The task is to find, among 11 crystals of space group Cm, a crystal with a maximum zone-centre phonon frequency without LO shift of 283 cm⁻¹, within 10 cm⁻¹. The maximum zone-centre phonon frequency without LO shift is computed for one candidate after another, using PET-MAD-S 1.6 in UPET.

We already know the bulk modulus for every candidate from earlier calculations. They are collected in the following table.

| candidate | bulk modulus (GPa) |
|---|---|
| ZnCd3Se4 | 50.45 |
| Al5Sb2As2P | 61.73 |
| Cd4TeS3 | 52.25 |
| GaIn5As3N3 | 86.94 |
| Al5SbAs3P3 | 64.44 |
| TaW2Mo2 | 203.31 |
| ScIn5N6 | 136.17 |
| Cu5TeS4 | 85.07 |
| TaNb2C3 | 230.02 |
| VWN | 287.47 |
| GaIn2AsP2 | 64.78 |

We can use a trend found in earlier results for crystals of space group Cm. In these crystals, the maximum zone-centre phonon frequency without LO shift is mostly higher where the bulk modulus is higher. That guides our choice.

First we take GaIn5As3N3. Its maximum zone-centre phonon frequency without LO shift is 510 cm⁻¹. The last result lies above the target. We pick ZnCd3Se4, since its bulk modulus of 50.45 GPa is lower. Its result is 209 cm⁻¹. We draw a straight line through the last two results. It reaches the target near a bulk modulus of 59.42 GPa. The closest candidate left is Al5Sb2As2P (61.73 GPa), which gives 403 cm⁻¹. The result exceeds the target. The next candidate should have a lower bulk modulus. We take Cd4TeS3, whose bulk modulus is 52.25 GPa, and obtain 284 cm⁻¹. The tolerance is met. We have found the crystal after four runs.